Calculations with MACE-MPA-0, performed with MACE, are used to establish at which pressure the mean nearest-neighbour distance of FeNi (P4/mmm) comes to 2.4804 Å within 0.0010 Å. The settings open to calculation are restricted to 0, 1.5, 3 and 6 GPa.

The starting point is 0 GPa, for which 2.5086 Å is found. The value obtained so far is too high. Since pressure usually brings the atoms closer together, the next run is made at 3 GPa, which gives 2.4937 Å. A straight line drawn through the last two points meets the target at about 5.7 GPa. The next run is carried out at the nearest available setting, 6 GPa, with the result 2.4797 Å. Since this falls within the tolerance, the search is complete, three runs having been made.